**Screening crystals of space group I-42m that contain oxygen by elastic constant C12**

Which of 13 crystals of space group I-42m that contain oxygen has an elastic constant C12 of 96 GPa, to within 3 GPa? The elastic constant C12 is calculated for one candidate at a time, with MACE-MPA-0 in MACE.

Earlier calculations have already provided the formation energy for all the candidates, which are listed here.

```
candidate  formation energy (eV/atom)
ZrNb2GeO8                       −2.61
Be3HgO4                         −1.99
Zr2GeSnO8                       −2.61
Cu2GeO4                         −1.08
Zn2AgBO4                        −1.57
Be3CdO4                         −2.23
Zr2HfNbO8                       −3.30
MgBe3O4                         −2.76
CaZn3O4                         −1.90
ZrTiNb2O8                       −2.89
HfTiNb2O8                       −2.95
ZnBe3O4                         −2.48
Zr2HfSiO8                       −3.39
```

Previous work on crystals of space group I-42m that contain oxygen shows that a higher formation energy mostly comes with a lower elastic constant C12, which gives us a sensible order in which to try the candidates. First, MgBe3O4 is calculated, giving an elastic constant C12 of 133 GPa. The result is above the target, so we move to a crystal with a higher formation energy. We choose Be3HgO4 (−1.99 eV/atom), which gives 123 GPa. Too high. A higher formation energy should help, so Zn2AgBO4 is next, with a formation energy of −1.57 eV/atom. It gives 143 GPa. This result for Zn2AgBO4 goes against the rule of thumb, moving away from the target. The formation energy is evidently not the only factor, so the search goes on. To bring the value down, we pick a crystal with a higher formation energy: Cu2GeO4, at −1.08 eV/atom. This gives 97 GPa. This crystal meets the requirement, so no further candidates need to be checked.